Finding the biaxial strain in the (001) plane for a target density in SiGeO4 (Cmmm)

This search concerns SiGeO4 (Cmmm) and its density. The target is 5.232 g/cm³, with a tolerance of 0.010 g/cm³. The setting to vary is the biaxial strain in the (001) plane, and the runs use rigid-ion Morse in LAMMPS. The only settings that can be computed are -1.5, 0, +1.5 and +3 %.

The first setting tried is +1.5 %. The calculation gives 5.041 g/cm³.
At this point the value is too low. The relevant fact is that stretching a crystal usually lowers its density. This points to 0 % as the next setting. The run gives 5.140 g/cm³.
By a linear estimate, the target lies at about -1.4 %. We take the nearest available setting, -1.5 %. The result is 5.237 g/cm³.
The result lies within the tolerance. The search took three runs in total.